The question addressed here is at which shear strain between [001] and [100] the band gap of Zn4CdSe4S (Imm2) reaches 1.74 eV, within 0.01 eV. It is answered by r2SCAN calculations in GPAW. Within the present scheme, calculations are possible exclusively at 0, +1.2, +2.4 and +3.6 %.

The first run, at +2.4 %, gives 1.69 eV. This is too low, and a single run does not show in which direction to move. A second run is therefore made at +3.6 %, giving 1.65 eV.

A linear estimate from the last two runs gives about +0.9 %. Since +1.2 % is the nearest available setting, it is used next, yielding 1.72 eV. The straight line through the two most recent results meets the target at roughly +0.5 %. At 0 %, the nearest setting that can be used, the calculation gives 1.75 eV. The target, 1.74 eV, is thus reached within the tolerance after four runs.

The table below lists every run from the preceding description, ordered by time of execution.

```
strain (%)	band gap (eV)
2.4	1.69
3.6	1.65
1.2	1.72
0	1.75
```